## Finding the biaxial strain in the (100) plane at which Si5GeN8 (I-4) has a desired band gap

To establish the biaxial strain in the (100) plane at which the band gap of Si5GeN8 (I-4) equaled 3.11 eV to within 0.02 eV, a series of PBEsol calculations was run in the unnamed plane-wave code. Only the settings 0, +1.5, +3 and +4.5 % were available for the calculations.

At 0 %, the initial run resulted in 3.56 eV. With the first result too high at an end of the available range, all remaining candidates lay on a single side. +1.5 % was tried next and gave 3.48 eV.

Since the last change was in the correct direction but too small, we continued to +3 % and obtained 3.32 eV. A linear estimate based on the last two runs gave about +5.0 %, and the next calculation was made at the nearest setting, +4.5 %. It gave 3.10 eV. The result was accordingly accepted as matching the target of 3.11 eV, and the search was stopped.

All runs described above are listed below in the order in which they were carried out.

| strain (%) | band gap (eV) |
|---|---|
| 0 | 3.56 |
| 1.5 | 3.48 |
| 3 | 3.32 |
| 4.5 | 3.10 |